Zn2TeSe (P3m1): the strain along [0001] under uniaxial stress that gives a chosen band gap

For Zn2TeSe (P3m1), the strain along [0001] under uniaxial stress is sought at which the band gap equals 1.145 eV to within 0.007 eV. The runs use r2SCAN in VASP. Calculations can be done at -3.6, -2.4, -1.2 and 0 % and at no other setting.

The first value, obtained at −2.4 %, is 1.107 eV. Too low as it stands, the result leaves the direction open, so a second run is made at −3.6 %, giving 1.147 eV.

The result lies close enough to 1.145 eV, so the search stops after two runs. Interpolation between the runs places an exact value of 1.145 eV at about −3.54 %.